### Finding the share of Zn replaced by Be at which ZnS (zinc blende) reaches a wanted shear modulus

At which share of Zn replaced by Be does the shear modulus of ZnS (zinc blende) reach 47 GPa, within 2 GPa? We answer this with PET-OMAD-S calculations in UPET. Runs can be performed at 0, 25, 50, 75 and 100 %, but not at any intermediate setting.

At 75 %, the first result is 53 GPa.

That is above the target. A second run, at 25 %, gives 40 GPa and shows the direction.

A straight line through the last two runs reaches the target at about 52 %. The nearest available setting, 50 %, gives 46 GPa.

This matches the target of 47 GPa within the tolerance, so the search ends.